# Setting the biaxial strain in the (001) plane to reach a chosen mean nearest-neighbour distance in InCo2Ni (I4/mmm)

The aim is to find the biaxial strain in the (001) plane that gives InCo2Ni (I4/mmm) a mean nearest-neighbour distance of 2.599 Å, to within 0.003 Å. We run calculations with PBE in SIESTA 5.4.2 to find it. Only the following settings are possible for the runs: -1.2, 0, +1.2 and +2.4 %.

We begin with a run at +1.2 %. It gives 2.660 Å. It is known that stretching a crystal usually moves its atoms apart. The current value is too high, so the next setting was −1.2 %. This run gave 2.597 Å.

This is within the tolerance, and the search is finished. Between the runs, interpolation gives about −1.12 % for exactly 2.599 Å.